Pressure required for a target isotopically pure lattice thermal conductivity at 300 K in Li2O (antifluorite)

At which pressure does the isotopically pure lattice thermal conductivity at 300 K of Li2O (antifluorite) come to 27 W/(m K), within 1 W/(m K)? Calculations with PBEsol in Quantum ESPRESSO are used to answer this. Results can be obtained for 0, 3, 6 and 9 GPa, and for no setting in between or beyond.

The first run, at 0 GPa, gives 20 W/(m K).

Starting from an extreme setting gave a value that is too low. That leaves settings on one side only, and the next run, with 3 GPa, gives 27 W/(m K).

This meets the target within the tolerance. The search ends after two runs.